**Finding the pressure that gives Ba2LaRuO6 (R-3) a wanted density**

Using PET-OMat-S+D3(BJ) in UPET 0.3.1, the density of Ba2LaRuO6 (R-3) is calculated at several values of the pressure until it comes to 6.58 g/cm³, within 0.01 g/cm³. Only the following settings can be run: 0, 1.5, 3 and 4.5 GPa.

The first run, at 0 GPa, gives 6.44 g/cm³.
So far the result is too low. From physics we know that pressure raises the density. Following that, the next run is at 1.5 GPa, which gives 6.51 g/cm³.
Drawing a straight line through the last two points puts the target near 3.0 GPa. We run at 3 GPa, the closest setting, and get 6.58 g/cm³.
This is within the tolerance, so the search stops here.